The task was to find the pressure at which the lattice parameter a of Ba2ZrTaO6 (P4/mmm) reached 4.091 Å, within 0.003 Å. This was determined with PBEsol calculations in GPAW. No runs could be made outside the settings 0, 2.5, 5 and 7.5 GPa.

The search started at 0 GPa, which gave 4.125 Å. The last result was too high. The next setting, 2.5 GPa, was chosen on the side indicated by the fact that pressure usually shortens the lattice parameters. It gave 4.106 Å.

A straight line through the last two runs reached the target at about 4.5 GPa. The nearest available setting was 5 GPa, which gave 4.089 Å. This satisfied the target value, 4.091 Å, within the tolerance. The search was stopped after three runs.